### Biaxial strain in the (100) plane and the volume per atom of MnCdCoSi (P4mm)

For MnCdCoSi (P4mm), the question was at which biaxial strain in the (100) plane its volume per atom would equal 13.95 Å³, within 0.03 Å³. It was answered with PET-OMat-S calculations run in UPET. The settings open to the runs were limited to 0, +1.2, +2.4 and +3.6 %.

The first calculation was done at 0 % and gave 13.50 Å³. At this point the result was too low. It is known that stretching a crystal usually gives it more volume, so the search moved to +1.2 %. This gave 13.72 Å³.

The straight line through the two latest points met the target at about +2.5 %. At +2.4 %, the nearest available setting, the result was 13.95 Å³. This met the target within the tolerance. In all, three runs were made.